We wanted to find the biaxial strain in the (0001) plane at which the strain normal to the plane of Zn2TeS (R3m) came to -1.3 %, within 0.2 %, and answered this with Stillinger-Weber calculations in LAMMPS 22 Jul 2025. Runs could be carried out only at -1.6, -0.8, +0.8 and +1.6 %, so the search was restricted to these settings.

At -0.8 %, the first calculation gave 0.8 %. At this stage the value was too high. It is known that a crystal that is stretched in a plane usually gets thinner across it. The search therefore continued with +0.8 %, and the result was -0.7 %. Drawing a straight line through the last two results, we estimated the target at about +1.44 %. We ran at +1.6 %, the nearest available setting, and obtained -1.4 %. The value was within the tolerance of the target, which ended the search.